**A search of point defects in crystals that contain arsenic for a given change in volume per atom**

Which of 9 point defects in crystals that contain arsenic has a change in volume per atom of 1.945 %, within 0.090 %? The change in volume per atom is calculated with MACE-MPA-0 in MACE, one candidate at a time. Earlier calculations give the distance to the site's neighbours for each candidate. The values are listed below.

| candidate | crystal structure | defect | mean distance to neighbours (Å) |
|---|---|---|---|
| AlIn2SbAs2 | P3m1 | Sn-doped, −1.6% biaxial strain in the (0001) plane, cell of 24 atoms | 2.761 |
| AlInAs2 | I-42d | 25% Pb | 2.785 |
| AlGaAsP | R3m | Ge-doped, cell of 28 atoms | 2.441 |
| GaB5As3P3 | P3m1 | Zn-doped, cell of 36 atoms | 2.260 |
| Ga2CuAsSe2 | I-4m2 | Br-doped, cell of 30 atoms | 2.750 |
| Rb2Al2As2O7 | Imm2 | 14.3% N | 1.817 |
| LiZnFe2As2 | P4mm | In-doped, cell of 24 atoms | 2.795 |
| ZnAlAsSe | R3m | P-doped, cell of 28 atoms | 2.323 |
| Al2CuAsSe2 | I-4m2 | Sb-doped, cell of 30 atoms | 2.573 |

Among point defects in crystals that contain arsenic, those with a larger distance to the site's neighbours mostly have a larger change in volume per atom. We use this trend to choose the next candidate.

The first candidate is Zn-doped GaB5As3P3. Its change in volume per atom comes out at 0.221 %. The value falls short. A larger distance to the site's neighbours should help, so AlInAs2 with 25% Pb (2.785 Å) is next. It gives 1.889 %. This is within the tolerance. The search is complete.